Which of the crystals of space group P-6m2 has the wanted bulk modulus

We searched 13 crystals of space group P-6m2 for one with a bulk modulus of 334.21 GPa, within 10.00 GPa, computing the bulk modulus of each candidate in turn with PET-OMAD-S in UPET 0.3.1. From earlier calculations, the candidates have the following values of volume per atom.

| candidate | volume per atom (Å³) |
|---|---|
| Pt2SnBi | 21.3 |
| Zr3HfN4 | 11.6 |
| Y5GaN6 | 16.0 |
| VWN2 | 9.3 |
| W3MoN4 | 10.0 |
| ZnHgPd6 | 15.0 |
| TiAlWC | 13.2 |
| OsRe7 | 14.5 |
| Ge2PbC | 20.6 |
| Li5Hg | 20.3 |
| Li6GaCu | 15.4 |
| TiRuWC | 12.4 |
| Ti4ZnSnN2 | 13.3 |

Among crystals of space group P-6m2, a larger volume per atom has mostly gone with a lower bulk modulus in earlier results, and this guides which candidate to try.

Starting with Y5GaN6, we obtain 133.01 GPa. This is too low, so we turned to a crystal with a smaller volume per atom: VWN2, whose volume per atom is 9.3 Å³, gives 337.21 GPa. With this the target of 334.21 GPa is met within the tolerance, and this crystal is the answer.